Finding the pressure that gives Ti4CN3 (Pm-3m) the wanted volume per atom

The aim here is to find the pressure at which Ti4CN3 (Pm-3m) has a volume per atom of 9.386 Å³, within 0.020 Å³. The calculations use r2SCAN in the unnamed plane-wave code. The available runs cover 0, 2.5, 5, 7.5 and 10 GPa, and nothing in between or beyond.

We start at 0 GPa, which gives 9.623 Å³. The value so far is too high. Since pressure lowers the volume per atom, the next setting to try is 5 GPa, which gives 9.464 Å³.

From the last two runs, a linear estimate gives roughly 7.5 GPa. The next run is at 7.5 GPa, the nearest available, and gives 9.389 Å³. That counts as a match for the target, and the search ends here after three runs.

Here are all the runs described above, in the order they were made.

| pressure (GPa) | volume per atom (Å³) |
|---|---|
| 0 | 9.623 |
| 5 | 9.464 |
| 7.5 | 9.389 |